CdGeH2O4 (Pm): setting the band gap by biaxial strain in the (001) plane

Calculations with HSE06@PBE, run in GPAW, are used to find the biaxial strain in the (001) plane at which CdGeH2O4 (Pm) has a band gap of 3.09 eV to within 0.01 eV. Each structure had first been relaxed with PBEsol. The available settings are limited to -3, -2, -1 and 0 %.

A first run at 0 % yields 3.05 eV. Too low at the first, end-of-range setting. That leaves settings on one side only. The next, -2 %, gives 3.12 eV. Drawing a straight line through the last two results gives about -1.1 %, so the next run is at -1 %, the nearest setting. It gives 3.09 eV. That is close enough to 3.09 eV, and the search finishes here.

For reference, the runs are tabulated here in the sequence in which they were made.

| strain (%) | band gap (eV) |
|---|---|
| 0 | 3.05 |
| -2 | 3.12 |
| -1 | 3.09 |